For GaAs (zinc blende), we look for the strain along [110] under uniaxial stress that gives a uniaxial stress of 1.28 GPa (within 0.20 GPa). Calculations with Tersoff in LAMMPS will tell us. We can only run the calculation at a fixed set of settings. These are -2.4, -1.2, +1.2 and +2.4 %.

Run one, at -2.4 %, gives -2.57 GPa.

Physics tells us that more stretching needs more tensile stress. The value is too low, so we step to -1.2 %. The result is -1.23 GPa.

A linear estimate from the last two runs puts the target near +1.0 %. We take the closest setting we have, +1.2 %. The result is 1.14 GPa.

The result lies within the tolerance. The search is over after three runs.